## Search among point defects in crystals that contain boron for a target substitution energy

Among 13 point defects in crystals that contain boron, a crystal is sought whose substitution energy is 1.64 eV, within 0.20 eV. Each candidate is calculated in turn with MACE-MPA-0+D3(BJ), using MACE. The table below lists the distance to the site's neighbours for each candidate, taken from earlier calculations.

```
candidate  crystal structure                            defect  mean distance to neighbours (Å)
CuBS2                  I-42d        Cl-doped, cell of 32 atoms                            2.149
GaBP2                   P3m1        Mg-doped, cell of 36 atoms                            2.374
Al3B5N8                   Cm         C-doped, cell of 32 atoms                            1.567
B3AsP2                  Pmm2        Si-doped, cell of 24 atoms                            2.197
TaBO4               I4_1/amd        Si-doped, cell of 36 atoms                            1.595
Al3B2P5                 Imm2         C-doped, cell of 30 atoms                            1.756
AlGaBAs3              C222_1        Si-doped, cell of 24 atoms                            2.356
NaMgBO3                 C2/c        Ge-doped, cell of 36 atoms                            1.779
BN                         –  C-doped, sheet, cell of 32 atoms                            1.474
GdB3O6                  C2/c         Y-doped, cell of 40 atoms                            2.511
AlBN2                   P3m1        Ge-doped, cell of 36 atoms                            1.819
AlBP2                   P3m1        Mg-doped, cell of 36 atoms                            2.375
LiBO2                 P2_1/c         N-doped, cell of 32 atoms                            1.351
```

Among point defects in crystals that contain boron, a larger distance to the site's neighbours has in earlier results mostly gone with a lower substitution energy. The search makes use of this.

1. For the first candidate, Ge-doped NaMgBO3, the substitution energy is found to be 4.51 eV.
2. Since the result is too high, Si-doped AlGaBAs3 is chosen next for its larger distance to the site's neighbours of 2.356 Å. The result is -0.68 eV.
3. A straight line through the last two results puts the target at a distance to the site's neighbours of about 2.098 Å. Of the candidates left, Cl-doped CuBS2 comes nearest (2.149 Å), and it gives 0.66 eV.
4. The value lies below the target. The next candidate has a smaller distance to the site's neighbours: Ge-doped AlBN2, at 1.819 Å, which gives 1.52 eV.

The crystal therefore meets the requirement, and the search stops after four runs.